Finding the biaxial strain in the (11-20) plane that gives Si3Ge4Sn (P3m1) the wanted in-plane stress

This part looks for the biaxial strain in the (11-20) plane that gives Si3Ge4Sn (P3m1) an in-plane stress of 1.51 GPa, within 0.20 GPa. All runs use PBEsol in VASP 6.6.1. The workflow supports runs at -1, -0.5, +0.5 and +1 % and at no other settings.

At +0.5 %, the first run gives 0.78 GPa. With the value too low at this point, the physics helps: more stretching needs more tensile stress. Following that, the next setting is +1 %, which gave 1.52 GPa. This is close enough to the target of 1.51 GPa, and the search ends after two runs.